Biaxial strain in the (111) plane needed for a chosen Fermi velocity in VNiSi (half-Heusler)

This search finds the biaxial strain in the (111) plane for which the Fermi velocity of VNiSi (half-Heusler) equals 1.38 ×10⁵ m/s within 0.01 ×10⁵ m/s. Calculations: PBEsol, Quantum ESPRESSO. The available settings are 0, +1.5, +3 and +4.5 %. No other settings can be run.

We start at +4.5 %. The result is 1.30 ×10⁵ m/s.
After a first run at the end of the range that came out too low, only one direction is left. +3 % gives 1.34 ×10⁵ m/s.
A straight line through the last two points gives about +1.5 %. The nearest available setting is +1.5 %. It yields 1.38 ×10⁵ m/s.
That is close enough to 1.38 ×10⁵ m/s. The search stops after three runs.

Here are all the runs, in the order they were carried out.

| strain (%) | mean Fermi velocity (×10⁵ m/s) |
|---|---|
| 4.5 | 1.30 |
| 3 | 1.34 |
| 1.5 | 1.38 |